We determine the biaxial strain in the (10-10) plane at which the density of NaNbS2 (P6_3/mmc) reaches 4.21 g/cm³, within 0.02 g/cm³, using PET-OMAD-S calculations in UPET. Calculations are available only at -3, -1.5, 0, +1.5 and +3 %.

We begin at 0 %, which gives 4.26 g/cm³. The value so far is too high. Since stretching a crystal usually lowers its density, the next run used +3 %, which gave 4.09 g/cm³. From the last two runs, a linear estimate puts the target at about +0.9 %. The closest available setting is +1.5 %, which gives 4.18 g/cm³. Neither 0 % nor +1.5 % reaches 4.21 g/cm³ within the tolerance, although the two neighbouring settings bracket it. A linear fit through both results gives about +0.9 %. The best available setting is +1.5 %, with 4.18 g/cm³.